The question here is what volume per atom brings the pressure of P (diamond) to −0.8 GPa, to within 0.3 GPa. Calculations with RPBE in the unnamed plane-wave code answer it. The runs are limited to the following settings: 18.715, 21.267, 22.118 and 22.969 Å³.

The first calculation, at 22.118 Å³, gives −1.4 GPa. The value so far is too low. Since a smaller volume means a higher pressure, the next run goes to 18.715 Å³, which gives 6.5 GPa. The target lies between the results at 18.715 Å³ and 22.118 Å³, so next is 21.267 Å³, between them. It gives 0.1 GPa. Neither 21.267 Å³ nor 22.118 Å³ gets within the tolerance, although the target of −0.8 GPa lies between their results and the two settings are neighbours. Closest result: −1.4 GPa, from 22.118 Å³. By linear interpolation the target corresponds to about 21.78 Å³.